# Finding the share of Ga replaced by Al that gives Ga2In2AsP3 (R3m) a chosen band gap

The task here is to find the share of Ga replaced by Al that brings the band gap of Ga2In2AsP3 (R3m) to 0.183 eV, with a tolerance of 0.030 eV. The answer comes from calculations with PBE using VASP. Calculations are available only at the following settings: 25, 50, 75 and 100 %.

Our starting point is 50 %, which gives 0.354 eV. This lies above the target. To learn which way the value moves, we add a run at 25 %, and it gives 0.164 eV. With this, the target of 0.183 eV is met within the tolerance, and the search is complete.